**Selecting from crystals of space group Pm-3m by linear thermal expansion coefficient at 300 K**

The task: find one of 9 crystals of space group Pm-3m whose linear thermal expansion coefficient at 300 K is 10.0 ×10⁻⁶/K, within 0.4 ×10⁻⁶/K. We calculate candidates one by one with PET-OMAD-S in UPET. Here is the bulk modulus of each candidate, as known from earlier calculations.

| candidate | bulk modulus (GPa) |
|---|---|
| Y3SnC | 85.0 |
| CaMg3S4 | 75.1 |
| Zr3HfN4 | 248.8 |
| La4P3S | 79.6 |
| Y4Se3S | 83.5 |
| Na8SeS3 | 28.6 |
| Ca4SeS3 | 57.5 |
| Lu3TlC | 87.1 |
| Ca3PbTe4 | 39.9 |

Earlier results for crystals of space group Pm-3m show that those with a higher bulk modulus mostly have a smaller linear thermal expansion coefficient at 300 K. We use this to guide the choice.

We start with Ca3PbTe4. The result is 18.5 ×10⁻⁶/K. Too high. Lu3TlC has a higher bulk modulus, 87.1 GPa. Its result is 10.0 ×10⁻⁶/K. This is the crystal we are looking for, so the search ends.